The target is a minimum direct gap of 2.697 eV for CuI (wurtzite), within 0.004 eV. The setting to vary is the strain along [0001] under uniaxial stress. Each run uses GFN1-xTB in tblite 0.8.0. Only the following settings can be computed: 0, +1, +2 and +3 %.

First run: at +3 %, the value is 2.613 eV. An extreme setting was tried first. The value there is too low. Only one direction is left open. Setting +2 % is run next. It yields 2.646 eV. A straight line through the last two runs reaches the target at about +0.5 %. The nearest available setting is 0 %. It gives 2.696 eV. This matches the target of 2.697 eV within the tolerance. The search ends after three runs.